## Pressure needed to reach a target mean nearest-neighbour distance for Y2GaInSe6 (P-6m2)

Sought here is the pressure that gives Y2GaInSe6 (P-6m2) a mean nearest-neighbour distance of 2.595 Å within 0.004 Å. The values come from PBEsol in GPAW. Runs are possible only at 0, 2, 4 and 6 GPa.

Starting at 0 GPa yields 2.649 Å. It is known that pressure usually brings the atoms closer together. With the current value too high, that points to 2 GPa, and the run there gives 2.621 Å. A straight line through the last two runs reaches the target at about 3.9 GPa. The nearest available setting, 4 GPa, gives 2.596 Å. This falls within the tolerance, so the search for 2.595 Å ends with three runs.